## Adjustment of the density of ZrTi3O8 (Cm) by pressure

The aim is to determine the pressure for which ZrTi3O8 (Cm) attains a density of 3.999 g/cm³, within a tolerance of 0.040 g/cm³. The calculations are carried out in the chgnet package with CHGNet 0.3.0. Calculations are available only at the following settings: 0, 5, 10 and 20 GPa.

At 20 GPa, the initial calculation yields 4.752 g/cm³. So far the result is too high. It is known that pressure raises the density. The search therefore moves to 5 GPa, which yields 3.976 g/cm³. This is close enough to the target of 3.999 g/cm³ to satisfy the tolerance. The search therefore ends, having required two runs. If the runs are interpolated, a value of precisely 3.999 g/cm³ corresponds to a setting of approximately 5.44 GPa.